Among 10 crystals of space group F-43m, one with a net spin moment per atom of 1.17 μB, within 0.05 μB, is sought. Candidates are calculated one at a time with WC in FLEUR. These calculations use structures previously relaxed with PBEsol. Earlier calculations supply the following values of density of states near the Fermi level:

| candidate | DOS within 0.2 eV of the Fermi level (states/eV per atom) |
|---|---|
| TiCo4W | 1.708 |
| AlCo4W | 1.427 |
| TiNbCo4 | 1.504 |
| AlNiRhRu | 1.333 |
| GdMgFe4 | 1.165 |
| AlCoNiRu | 1.027 |
| CoCuAgSn | 0.694 |
| MnCoRuSi | 0.518 |
| Fe2CoGe | 0.453 |
| NbCo4W | 1.705 |

For crystals of space group F-43m, earlier results link a higher density of states near the Fermi level to lower values of net spin moment per atom in most cases, which guides the choice of candidate. For AlCo4W, the first candidate, the net spin moment per atom is 0.00 μB. Too low. Moving to a lower density of states near the Fermi level, the next candidate is CoCuAgSn (0.694 states/eV per atom), which yields 0.13 μB. The value is too low, so Fe2CoGe is tried next for its lower density of states near the Fermi level of 0.453 states/eV per atom. It gives 1.25 μB. A linear estimate from the last two results points to a density of states near the Fermi level of about 0.470 states/eV per atom. The nearest remaining candidate is MnCoRuSi, at 0.518 states/eV per atom, which gives 1.00 μB. After four runs, the search ends without a match. The density of states near the Fermi level sought lies between 0.453 states/eV per atom and 0.518 states/eV per atom, and none of the remaining candidates has a value there. The nearest was Fe2CoGe's, at 1.25 μB.